## Searching crystals that contain zirconium for a target formation energy

We are looking among 10 crystals that contain zirconium for one with a formation energy of -0.9614 eV/atom, give or take 0.1000 eV/atom. Candidates are calculated one by one with LDA in VASP.

For reference, the known values of mean atomic mass are:

| candidate | mean atomic mass (u) |
|---|---|
| ZrHfCo4Si4 (Cmmm) | 62 |
| ZrSi4GeN8 (R3m) | 28 |
| Ba2ZrSi2O8 (P4bm) | 42 |
| ZrZnIr4 (F-43m) | 154 |
| ZrTiO4 (P-4m2) | 34 |
| Zr2Al3In3 (P-4m2) | 76 |
| ZrHfCo4SiGe3 (Amm2) | 75 |
| ZrHf2TiSe8 (P-42m) | 94 |
| ZrWSi4 (F222) | 65 |
| ZrMoSi2 (Pmm2) | 61 |

Among crystals that contain zirconium, those with a higher mean atomic mass mostly have a higher formation energy as well, judging by earlier results. That shapes which candidate we try. For the first candidate, ZrTiO4, the formation energy is -3.5647 eV/atom. Below target, so on to ZrHf2TiSe8, where the mean atomic mass is higher (94 u). It gives -1.0162 eV/atom. That matches the target of -0.9614 eV/atom, and the search ends with this crystal.